We want the share of N replaced by P at which AlN (zinc blende) has a volume per atom of 15.0 Å³, to within 0.5 Å³. To find it we run PBE in SIESTA 5.4.2 at several settings. Only 0, 25, 50, 75 and 100 % are available as settings for a run.

Starting point: 0 %, which gives 10.7 Å³.

With the first run at an end of the range and its value too low, there is just one side left to search. Next in line is 50 %, giving 15.3 Å³. That meets the target of 15.0 Å³ within the tolerance, so no further runs are needed.